Candidates from 12 crystals that contain tin are calculated one by one with PBE+D3 in SIESTA 5.4.2 until one has a mean nearest-neighbour distance of 2.1584 Å within 0.0300 Å. The table gives the known mean atomic mass of each candidate.

```
candidate   structure  mean atomic mass (u)
Cd5SnSe4S2       P3m1                  88.4
ZnSnO3           Pnma                  46.4
SnSiO4           Cmmm                  35.1
SrCaSn2O6       Fm-3m                  46.1
Si2SnS3O3          P1                  35.5
SrGaSnH          P3m1                  69.3
Si2SnS2O4          P1                  33.7
GeSnSb4Te8         Cm                 121.4
ZnSnO3           C2/m                  46.4
CdSnO3            R32                  55.8
CdSnO2           P4mm                  65.8
Sn3N4           Fd-3m                  58.9
```

Earlier results for crystals that contain tin show that those with a higher mean atomic mass mostly have a larger mean nearest-neighbour distance, which guides the choice. Si2SnS3O3 comes first and gives 1.8509 Å. Being too low, the result calls for a higher mean atomic mass. CdSnO3, with 55.8 u, gives 2.1495 Å. This crystal matches the target of 2.1584 Å within tolerance and is the one sought, found after two runs.